# Searching among crystals of three elements for a target band gap

The target is a band gap of 3.9 eV, within 0.2 eV, among 14 crystals of three elements. Calculations with HSE06@PBE in GPAW 26.7.0 were done for one candidate at a time. The geometries come from an earlier relaxation with LDA. The mean atomic mass was already available for all the candidates and is listed below.

```
candidate  structure  mean atomic mass (u)
MgSiO3          C2/c                    20
B3SbAs2         Imm2                    51
Zn2SeS         P-4m2                    60
Li7TaS6           R3                    30
SiPbF6           R-3                    44
Al5As4P          I-4                    47
Mg3ZnS4         P3m1                    33
KLaO2           R-3m                    53
HfSiO4          Cmmm                    45
GaAl3As4          Cm                    56
Al2SbAs        P-4m2                    63
SrZrN2          R-3m                    52
CaSnO3          Pnma                    41
Si3GeO8         C2/m                    24
```

Previous results indicate that, for crystals of three elements, those with a higher mean atomic mass tend to have a smaller band gap. I used this to select the candidates. The first candidate is Al2SbAs, and its band gap comes out as 1.4 eV. As this is too low, a crystal with a lower mean atomic mass was needed, and Al5As4P, at 47 u, gives 2.1 eV. The value is below the target, so the next candidate has a lower mean atomic mass. This is Mg3ZnS4 (33 u), which gives 4.0 eV. This lies close enough to the target of 3.9 eV, so the search ended with this crystal after three runs.